### Effect of share of Ge replaced by Si on the density of NiPd3Pt2Ge3 (Pm)

This search finds the share of Ge replaced by Si that brings the density of NiPd3Pt2Ge3 (Pm) to 11.753 g/cm³, with a tolerance of 0.050 g/cm³. All runs were done with r2SCAN in VASP. Only the settings 0, 33.3, 66.7 and 100 % can be used here, so any value in between has to be judged from these runs.

The first run, at 100 %, gives 11.403 g/cm³.

We began at the edge of the range of settings, and the value fell short. The search can only continue on the remaining side, and the next candidate is 66.7 %, giving 11.755 g/cm³.

This is acceptably close to the target of 11.753 g/cm³, so the search is complete.